**Tuning the biaxial strain in the (100) plane to reach a chosen density in TiWO4 (Pmmm)**

Which biaxial strain in the (100) plane brings the density of TiWO4 (Pmmm) to 7.722 g/cm³? We accept anything within 0.020 g/cm³. To find out, we run PET-OMAD-S in UPET. The catch is that runs exist for -1.5, 0, +1.5 and +3 % and for nothing in between.

Start with +1.5 %. The value comes out at 7.460 g/cm³. Right now we are too low. From physics, stretching a crystal usually lowers its density. So the next run should use −1.5 %. That run gives 7.723 g/cm³. This is close enough to 7.722 g/cm³. We are done, after two runs.